Among 10 crystals of space group P3m1 that contain carbon, the aim is to find a crystal with an elastic constant C13 of 35.91 GPa, within 7.00 GPa. The calculations use PET-OMAD-S in UPET and treat one candidate at a time. Earlier calculations provide the formation energy for every candidate, as listed in the table.

```
candidate   formation energy (eV/atom)
TaNb5CN5                         -1.10
HfV2SiC4                         -0.01
HfTi2CN2                         -1.63
TiMo3CN3                         -0.81
TiNb3Si2C6                        0.01
SiGePbC                           0.67
HfTa4WC6                         -0.62
GePb2C                            1.03
NbW2CN2                          -0.57
Al2CuGeC                          0.26
```

Since earlier results for crystals of space group P3m1 that contain carbon show that those with a higher formation energy mostly have a lower elastic constant C13, the formation energy of each candidate offered a guide to where its elastic constant C13 would lie.

Starting with TiNb3Si2C6, the calculation gives 132.91 GPa.

This is above the target, and GePb2C is chosen next for its higher formation energy of 1.03 eV/atom. It yields 39.61 GPa.

The target of 35.91 GPa is met by GePb2C, with 39.61 GPa, after two runs.